HfTaFe4 (P6_3mc): steering its density of states near the Fermi level with the biaxial strain in the (0001) plane

For HfTaFe4 (P6_3mc), the goal is a density of states near the Fermi level of 1.12 states/eV per atom, with a tolerance of 0.01 states/eV per atom. The setting to vary is the biaxial strain in the (0001) plane, and each run is a PBE calculation in Quantum ESPRESSO 7.5. The available runs cover -1.5, -0.75, 0, +0.75 and +1.5 % and nothing in between.

A first run at +0.75 % returns 1.05 states/eV per atom. The result lies below the target, and one run cannot tell whether to raise or lower the setting. A second run at -0.75 % probes this and gives 1.09 states/eV per atom.

A linear estimate from the last two results points to about -1.88 %. We run the nearest available setting, -1.5 %, and get 1.12 states/eV per atom. With the target reached within the tolerance, no further runs are needed. In total the search took three runs.

The following table collects each run described so far, from first to last.

```
strain (%)  DOS within 0.4 eV of the Fermi level (states/eV per atom)
0.75                                                             1.05
-0.75                                                            1.09
-1.5                                                             1.12
```